## Finding a crystal with a given Young's modulus among crystals of three elements

This search runs through 14 crystals of three elements, one calculation at a time, until one has a Young's modulus of 56.6 GPa, within 9.0 GPa. All calculations use PET-OMat-S in UPET. Here is the volume per atom for each candidate, as found in earlier calculations.

| candidate | structure | volume per atom (Å³) |
|---|---|---|
| Cu2PbS2 | I4/mmm | 18.13 |
| CuAg2Sn | P2_1/m | 17.87 |
| Li4SeS | R-3m | 16.68 |
| Ga3InC3 | P-6m2 | 14.44 |
| Fe5Cu4Pt | P4/mmm | 12.32 |
| Ta4PC3 | Pm-3m | 12.56 |
| TaNbC2 | Pmm2 | 11.68 |
| CoNi2Cu | I-4m2 | 11.02 |
| PdRu3Ge4 | Pm | 15.35 |
| Al3Fe2Ni3 | Amm2 | 11.83 |
| NbNi6Mo | P2_1/m | 12.08 |
| Ga3InSb4 | R3m | 31.65 |
| CoCuAg | Imm2 | 13.64 |
| ThAl4Co | Cmcm | 18.11 |

For crystals of three elements, earlier results suggest a useful rule: where the volume per atom is larger, the Young's modulus is mostly lower. This helps decide which candidate to try.

We start with PdRu3Ge4. Its Young's modulus is 194.9 GPa. To bring the value down toward the target, we take Cu2PbS2, with a larger volume per atom of 18.13 Å³. Its result is 29.2 GPa. A straight line through the last two results puts the target at a volume per atom of about 17.67 Å³. Of the candidates left, CuAg2Sn comes nearest (17.87 Å³), and it gives 52.4 GPa. With this, the target of 56.6 GPa is met within the tolerance, and the search among the crystals is over.